## Tuning the mean nearest-neighbour distance of LaFe2BiO6 (R32) by biaxial strain in the (0001) plane

At which biaxial strain in the (0001) plane does the mean nearest-neighbour distance of LaFe2BiO6 (R32) reach 2.016 Å, within 0.001 Å? I answer this question with calculations using PBEsol in VASP. Calculations are available only at the following settings: -2.4, -1.6, -0.8 and 0 %.

At 0 %, the starting point, the result is 2.031 Å.
The value so far is too high. Since stretching a crystal usually moves its atoms apart, I move to -0.8 %, which gives 2.024 Å.
Drawing a straight line through the two most recent points, I expect the target at about -1.71 %. The nearest setting I can use is -1.6 %, giving 2.016 Å.
With this result inside the tolerance, no further runs are needed. The search took three runs.